Which of 10 films that contain selenium has an electron affinity of 4.50 eV, within 0.07 eV? The electron affinity is calculated with LDA in CP2K 2026.2, one candidate at a time. For every candidate, earlier calculations provide the band gap, listed below.

```
candidate          crystal structure                     film  band gap (eV)
Ti3SeO5(001)                       –  14 Å, Se at the surface            1.4
Sn2SeS(100)                   Pmn2_1                    4.1 Å            0.7
Sn2PbSe3(001)                      –   9 Å, Sn at the surface            0.3
Ti3Sn3Se2S10(110)                  –   8 Å, Se at the surface            0.5
ZnHgSe2(11-20)                   R3m                    4.1 Å            1.7
Ge3TeSeS(010)                     Cm                    7.9 Å            0.8
SnPbTeSe(11-20)                  R3m                    4.4 Å            1.0
Na2Se(110)              antifluorite                    9.7 Å            1.9
Zn3Hg2SeS4(010)                 Imm2                    7.9 Å            1.0
Bi2SeO2(101)                  I4/mmm                    7.4 Å            1.6
```

For films that contain selenium, earlier data suggest the band gap and the electron affinity mostly move in opposite directions: a larger band gap usually means a smaller electron affinity. This steers the search. Candidate one is SnPbTeSe(11-20), and it gives 3.93 eV. That is too low, so a crystal with a smaller band gap is next: Ti3Sn3Se2S10(110), whose band gap is 0.5 eV. It gives 5.67 eV. A straight line through the last two results puts the target at a band gap of about 0.8 eV. Of the crystals left, Ge3TeSeS(010) comes nearest, at 0.8 eV, and gives 4.20 eV. By a straight line through the two latest points, the target corresponds to a band gap of about 0.7 eV. We pick Sn2SeS(100), at 0.7 eV, and get 4.34 eV. Result: no crystal found. The expected band gap is somewhere between 0.5 eV and 0.7 eV, going by the data so far and the rule used to pick candidates. No untried candidate lies in that interval. For reference, the closest value came from Sn2SeS(100): 4.34 eV.